For BaTi2PbO6 (Amm2), we search for the strain along [001] under uniaxial stress that gives a transverse strain of −0.10 %, within 0.02 %. Each run uses MACE-MPA-0 in MACE. We can run the calculations only at -1.6, -0.8, +0.8 and +1.6 %.

We begin with −1.6 %, which gives 0.22 %. With the value too high, we turn to +0.8 %, because a crystal that is stretched in one direction usually shrinks across it. This run gives −0.09 %. That is within the tolerance, so no further runs are needed.